Calculations with vdW-DF-cx, performed in SIESTA 5.4.2, are used to find the pressure that brings the volume per atom of Zr2HfO6 (I4/mmm) to 10.718 Å³ within 0.010 Å³. Only the settings 0, 1.5, 3, 4.5 and 6 GPa could be sampled in the runs.

Starting at 0 GPa, the calculation yields 10.902 Å³. Because pressure lowers the volume per atom, and the current value is too high, the search was moved to 1.5 GPa. There, 10.840 Å³ was obtained. The straight line through the two latest values crosses the target at roughly 4.5 GPa. Accordingly, 4.5 GPa is chosen as the nearest available setting, and 10.721 Å³ is obtained. Since the deviation from 10.718 Å³ is within the tolerance, this setting was accepted and the search was terminated after three runs.